Calculations with SG4 in VASP seek the pressure at which the volume per atom of SrSiO3 (cubic perovskite) equals 9.75 Å³, within 0.03 Å³. The possible settings are 0, 5, 10 and 15 GPa. Values between them were not calculated.

The first run is made at 10 GPa. The result is 9.36 Å³.

The result so far was too low. Since pressure lowers the volume per atom, the next run used 5 GPa. It gave 9.55 Å³.

By a linear estimate, the target lies at about −0.3 GPa. The run is made at 0 GPa, the nearest possible setting. It yields 9.76 Å³.

The result lies within the tolerance. No further runs were needed.